Here we have 11 crystals that contain indium. We want one whose maximum zone-centre phonon frequency without LO shift is 564.4 cm⁻¹, give or take 10.0 cm⁻¹. The runs use PW91 in SIESTA, one candidate at a time.

We start from the mean atomic mass, which is known for all candidates:

| candidate | mean atomic mass (u) |
|---|---|
| AlIn2SbAs2 (I-4m2) | 88.04 |
| AlIn2Sb2P (P3m1) | 88.52 |
| Sc3InN4 (P4/mmm) | 38.21 |
| ScInN2 (R-3m) | 46.95 |
| InAs (zinc blende) | 94.87 |
| GaInSbAs (R3m) | 95.31 |
| InAu2 (P6_3/mmc) | 169.59 |
| In2AsP (R-3m) | 83.88 |
| Li2InPd (F-43m) | 58.78 |
| InAuP2 (P-4m2) | 93.43 |
| InN (wurtzite) | 64.41 |

Earlier results hold a useful hint for crystals that contain indium. Those with a higher mean atomic mass tend to have a lower maximum zone-centre phonon frequency without LO shift. So the mean atomic mass guides the search.

The first candidate is InN. Its maximum zone-centre phonon frequency without LO shift comes out as 528.2 cm⁻¹.

The value is below the target. Next comes ScInN2, whose mean atomic mass is lower at 46.95 u. The result is 564.0 cm⁻¹.

The result is close enough to 564.4 cm⁻¹, and the search stops here.